Problem: find one of 11 crystals of space group P3m1 with a minimum direct gap of 3.33 eV, allowing 0.08 eV. Calculations use PBE in Quantum ESPRESSO 7.5, one candidate at a time. Values of volume per atom for the candidates, known from earlier calculations, are given in the table.

```
candidate     volume per atom (Å³)
Ga3AlN4                     11.486
SiC3                         8.148
ScAl2N3                     11.927
YScGaN3                     11.961
ZnPbTe2                     37.418
Zn2CdS3                     22.022
BaSr2Ti2SnO9                12.998
ZnCd2SeS2                   25.236
K2NaNb3S9                   23.981
YAl4BN6                     11.037
ScAlP2                      23.495
```

Among crystals of space group P3m1, a larger volume per atom mostly goes with a smaller minimum direct gap, according to earlier results. The search uses this rule. A first calculation, for BaSr2Ti2SnO9, yields a minimum direct gap of 2.58 eV. The result is below target, so a smaller volume per atom is called for. SiC3 has 8.148 Å³ and comes out at 3.37 eV. The search therefore ends with this crystal.